## Finding a crystal among films with (11-20) faces that contain nitrogen that has the wanted electron affinity

The aim is to find, among 8 films with (11-20) faces that contain nitrogen, one with an electron affinity of 3.66 eV, within 0.04 eV. We calculate the electron affinity for one candidate at a time with RPBE in SIESTA. For the structures, we relied on a prior relaxation with PBEsol.

The table below lists the band gap of each candidate, as found in earlier calculations.

| candidate | crystal structure | film | band gap (eV) |
|---|---|---|---|
| Y2AlInN4(11-20) | P3m1 | 3.6 Å | 1.77 |
| In4AsP2N(11-20) | R3m | 6.1 Å | 0.65 |
| GaInN2(11-20) | P3m1 | 10.1 Å | 0.91 |
| ZnSiN2(11-20) | R-3m | 8.5 Å | 1.64 |
| Al5AsP2N2(11-20) | R3m | 7.1 Å | 1.38 |
| MgGeN2(11-20) | P3m1 | 8.0 Å | 0.84 |
| ScGaInN3(11-20) | P3m1 | 9.5 Å | 0.20 |
| ZnSnN2(11-20) | P3m1 | 5.1 Å | 0.31 |

Earlier results for films with (11-20) faces that contain nitrogen show that those with a larger band gap mostly have a smaller electron affinity. This helps decide which candidate to try next.

A first calculation for Y2AlInN4(11-20) gives an electron affinity of 1.59 eV. Too low. We move to a smaller band gap and try ZnSnN2(11-20) (0.31 eV), which gives 4.67 eV. Drawing a straight line through the last two points, the target should sit near a band gap of 0.79 eV. MgGeN2(11-20) is nearest among those left, with 0.84 eV, and comes out at 3.69 eV. This is the crystal the search was after, found after three runs.